This search looked for an ionisation energy of 4.79 eV, within 0.05 eV, among 12 films that contain germanium. The ionisation energy was computed candidate by candidate with PBEsol in GPAW. For reference, the candidates' band gaps from earlier calculations were as follows.

| candidate | crystal structure | film | band gap (eV) |
|---|---|---|---|
| Si3GeSn2(11-20) | P3m1 | 8.3 Å, H-capped | 1.140 |
| GeSnTe2(11-20) | C2/m | 4.3 Å | 0.457 |
| GeSiC2(100) | P-4m2 | 7.9 Å, H-capped | 2.008 |
| Si3Ge(100) | Fmm2 | 11.7 Å, H-capped | 0.731 |
| Ge2Sn(001) | C2/m | 16.2 Å, H-capped | 0.184 |
| ZrGeO4(001) | – | 10 Å, O at the surface | 3.836 |
| SiGe5(100) | I-4m2 | 4.0 Å, H-capped | 1.875 |
| CdGeP2(110) | I-42d | 4.0 Å | 1.234 |
| GeSnSeS(11-20) | R3m | 8.0 Å | 0.746 |
| Ca2Ge2Te3Se3(010) | Cm | 9.6 Å | 0.818 |
| Si2Ge3C(11-20) | P3m1 | 7.4 Å | 0.000 |
| CdCu2GeSe4(100) | I-42m | 11.5 Å | 0.756 |

The search drew on earlier results for films that contain germanium, in which a larger band gap mostly coincided with a higher ionisation energy. The first calculation, for SiGe5(100), returned 4.91 eV. Since the value exceeded the target, CdGeP2(110) was chosen for its smaller band gap of 1.234 eV. Its result was 5.66 eV. CdGeP2(110) did not follow the rule of thumb: its result moved away from the target. Factors besides the band gap played a part, and further candidates were calculated. Since the value exceeded the target, Ge2Sn(001) was chosen for its smaller band gap of 0.184 eV. Its result was 4.43 eV. A straight line through the last two results put the target at a band gap of about 0.491 eV. Of the remaining candidates, GeSnTe2(11-20) came nearest (0.457 eV) and gave 4.40 eV. The result for GeSnTe2(11-20) moved away from the target, against the rule of thumb, so the band gap was not all that counted. The search continued. Since the value fell short of the target, Ca2Ge2Te3Se3(010) was chosen for its larger band gap of 0.818 eV. Its result was 4.80 eV. The match was found here, after five runs.